## Crystals that contain indium: search for a crystal with the required formation energy

The task was to find which of 10 crystals that contain indium has a formation energy of −1.91 eV/atom, within 0.03 eV/atom. The formation energy was calculated for one candidate at a time with PBEsol in CP2K. From earlier calculations, the mean nearest-neighbour distance was available for every candidate:

```
candidate,structure,mean nearest-neighbour distance (Å)
AlIn4As5,R3m,2.5995
Al8In2Sb5P5,Cm,2.4827
InAgS2,Ama2,2.4638
Al2GaInAs3P,Amm2,2.4731
Al2GaInP4,P-42m,2.4028
InCuAg4Sn2,Pm,2.7786
InAgO2,R-3m,2.1051
Li2InSbSe4,I-4m2,2.7853
InCuW2O8,C2/c,1.8904
InAuS2,I-42d,2.4811
```

Earlier results for crystals that contain indium showed that those with a larger mean nearest-neighbour distance mostly had a higher formation energy. This trend was used to choose the next candidate.

InAgS2 was calculated first. Its formation energy came out at −0.41 eV/atom. With the result too high, the search moved to a smaller mean nearest-neighbour distance: InCuW2O8 (1.8904 Å), which gave −1.91 eV/atom. This crystal matched the requirement, and the search ended after two runs.